## Searching point defects in crystals that contain oxygen for a target maximum atomic orbital moment

Task: among 15 point defects in crystals that contain oxygen, find one whose maximum atomic orbital moment is 0.042 μB, within 0.003 μB. Candidates are computed one after another. We use PBEsol+SOC in VASP 6.6.1. All structures had been relaxed with HSE06 before this step.

The maximum atomic spin moments below are taken from earlier calculations, one per candidate.

| candidate | crystal structure | defect | max. spin moment of an atom (μB) |
|---|---|---|---|
| SiO2 | P3_221 | Mg-doped, cell of 27 atoms | 0.4 |
| Al4Bi2O9 | Pbam | Ti-doped, cell of 30 atoms | 0.7 |
| Li3PO4 | Pmn2_1 | Br-doped, cell of 32 atoms | 0.3 |
| SrTiO3 | I4/mcm | Si-doped, cell of 40 atoms | 0.5 |
| PbTiO3 | P4mm | 25% V | 0.9 |
| Sr3GeO5 | P-43m | Ge vacancy, cell of 35 atoms | 0.5 |
| LaTaO4 | Cmc2_1 | Sn-doped, cell of 24 atoms | 0.5 |
| Y2Si2O7 | C2/m | B-doped, cell of 33 atoms | 0.5 |
| MgWO4 | P2/c | 25% Cu | 0.6 |
| ScVO4 | I4_1/a | In-doped, cell of 24 atoms | 0.5 |
| Al2O3 | R-3c | Fe-doped, cell of 40 atoms | 4.0 |
| TiO2 | P4_2/mnm | Cr-doped, cell of 24 atoms | 1.9 |
| ZnGeO3 | Pnma | P-doped, cell of 40 atoms | 0.3 |
| BaMoO4 | I4_1/a | Ti-doped, cell of 24 atoms | 0.6 |
| MgO2 | Pa-3 | Bi-doped, cell of 48 atoms | 0.4 |

Among point defects in crystals that contain oxygen, a larger maximum atomic spin moment mostly goes with a larger maximum atomic orbital moment. Earlier results show this. We use it to pick the next candidate.

1. We start with Sn-doped LaTaO4. The result is 0.004 μB.
2. The value falls short of the target. We pick a larger maximum atomic spin moment. Cr-doped TiO2 has 1.9 μB and yields 0.075 μB.
3. The last two results define a straight line. It reaches the target at a maximum atomic spin moment of roughly 1.2 μB. The nearest candidate left is PbTiO3 with 25% V, at 0.9 μB, which gives 0.043 μB.

This crystal is the one we were looking for. The search ends.